Hunting through films that contain phosphorus for a target electron affinity

Which of 9 films that contain phosphorus has an electron affinity of 3.351 eV, within 0.040 eV? I calculated the electron affinity with RPBE in SIESTA, one candidate at a time. I used crystal structures that had already been relaxed with PBEsol.

Before choosing, it helps to look at the band gap of the candidates, which earlier calculations have already supplied. The table below gathers them.

| candidate | crystal structure | film | band gap (eV) |
|---|---|---|---|
| ScPO4(110) | I4_1/amd | 9.3 Å | 4.193 |
| AlIn3P4(11-20) | P3m1 | 4.1 Å | 2.144 |
| AgPS3(010) | C2/m | 10.1 Å | 1.524 |
| AlIn2AsP2(11-20) | P3m1 | 4.1 Å | 1.983 |
| Al3As2P(100) | I-4m2 | 5.9 Å | 0.283 |
| Ga3As2P(10-10) | P6_3mc | 6.8 Å | 1.261 |
| Al5AsP2N2(11-20) | R3m | 3.6 Å | 1.840 |
| AlInSbP(11-20) | R3m | 4.2 Å | 1.786 |
| In4AsP2N(11-20) | R3m | 10.1 Å | 0.598 |

Earlier results offer a useful hint for films that contain phosphorus. Those with a larger band gap mostly have a smaller electron affinity, so I chose with that in mind. I began with AlIn3P4(11-20) and got 3.287 eV. The result is below the target, so I picked AlIn2AsP2(11-20), whose band gap is smaller at 1.983 eV. It gives 3.356 eV. That meets the target of 3.351 eV, so this crystal is the one.